The aim here is to identify, among 10 crystals that contain zirconium, a crystal whose volume per atom equals 11.32 Å³ within 0.40 Å³. Candidates are calculated one after another with PBEsol in Quantum ESPRESSO. The table below gives the mean atomic mass of every candidate, which is known in advance.

```
candidate   structure  mean atomic mass (u)
ZrNbP            Pnma                    72
ZrSiO4         I4_1/a                    31
ZrHf2NbN4        Cmmm                    75
ZrMoN2            P-6                    54
Zr3Ta3Sn2        Pmm2                   132
ZrHfS4           Cmmm                    66
Zr2WMoTe16       I422                   125
ZrCu        CsCl type                    77
Zr8TeSe3N8       Imm2                    60
ZrTaSi2          Immm                    82
```

For crystals that contain zirconium, earlier results suggest that a higher mean atomic mass usually accompanies a larger volume per atom, and the candidates are chosen with this in mind.

ZrHfS4 is calculated first and gives 22.42 Å³. The result lies above the target. A candidate with a lower mean atomic mass is therefore selected, namely ZrSiO4, at 31 u, and its calculation yields 9.78 Å³. Since the value falls short of the target, the next candidate should have a higher mean atomic mass. The choice falls on ZrMoN2 (54 u), which gives 11.50 Å³. This identifies the crystal sought, and the search concludes after three runs.